We wish to determine the isotropic strain for which KMgF3 (cubic perovskite) has a pressure of 6.3 GPa, allowing a tolerance of 0.3 GPa. Each trial is a calculation with PBEsol, carried out in the unnamed code. Calculations are available only at the following settings: -3, -2.4, -1.8, -1.2 and −0.6 %.

Starting at −3 %, we obtain 8.1 GPa. Because compressing the lattice raises the pressure, a result that is too high tells us on which side of the current setting to look. The next run uses −1.8 % and yields 4.5 GPa.

A linear estimate from the last two results places the target near −2.40 %. We therefore run at −2.4 %, the nearest setting available, and obtain 6.2 GPa. The result therefore meets the target within the tolerance. In total, three runs were needed.